Screening films that contain aluminium by ionisation energy

The task: among 8 films that contain aluminium, find one with an ionisation energy of 5.5 eV, within 0.1 eV. Each candidate is calculated in turn with PBE in Quantum ESPRESSO. Below is the band gap of each candidate, taken from earlier calculations.

```
candidate           crystal structure    film  band gap (eV)
GaAlN2(11-20)                    P3m1   6.3 Å           2.17
AlP(10-10)                   wurtzite  13.5 Å           1.76
AlInCu2O4(010)                   C2/m   6.2 Å           0.43
Sc4AlInN6(010)                   Cmmm   6.7 Å           1.00
Al3Ga2Sb5(11-20)                  R3m   8.8 Å           0.74
Al2Ga2SbAs3(11-20)                R3m   6.2 Å           0.28
AlAs(11-20)                  wurtzite  10.1 Å           1.56
AlH3(11-20)                      R-3c   6.7 Å           2.23
```

We can use a trend here. Earlier results for films that contain aluminium show that the ionisation energy is mostly higher where the band gap is larger. This points to the next candidate.

The first candidate is AlH3(11-20). Its ionisation energy comes out at 6.5 eV. That is too high. So a crystal with a smaller band gap comes next: AlAs(11-20), whose band gap is 1.56 eV. It gives 5.5 eV. This is within the tolerance. It is the crystal we were looking for.